**Setting the mean nearest-neighbour distance of Ba2TiPbO6 (Fm-3m) through the biaxial strain in the (001) plane**

For Ba2TiPbO6 (Fm-3m), a mean nearest-neighbour distance of 2.169 Å is wanted, within 0.003 Å. The biaxial strain in the (001) plane that gives it is found from PET-OMat-S calculations in UPET. No settings other than -3.6, -2.4, -1.2 and 0 % can be used for the runs.

First, -1.2 % is tried. It gives 2.188 Å.

-3.6 % is chosen next. The reason is that the current value is too high and stretching a crystal usually moves its atoms apart. The run at -3.6 % gives 2.154 Å.

The last two runs are joined by a straight line. It meets the target at about -2.5 %. At -2.4 %, the nearest setting, 2.171 Å is found.

With this, the tolerance is met after three runs. No further runs are made.